We determine the pressure at which the lattice parameter c of HfNb2N3 (P-3m1) reaches 7.637 Å to within 0.003 Å, using PET-OMAD-S calculations in UPET 0.3.1. The search is restricted to the discrete settings 0, 2.5, 5 and 7.5 GPa.

Starting at 0 GPa, we obtain 7.657 Å.

The present value is too high. Because pressure usually shortens the lattice parameters, the appropriate next setting is 2.5 GPa, and this yields 7.636 Å. This value meets the target within the tolerance, and no further calculations are required.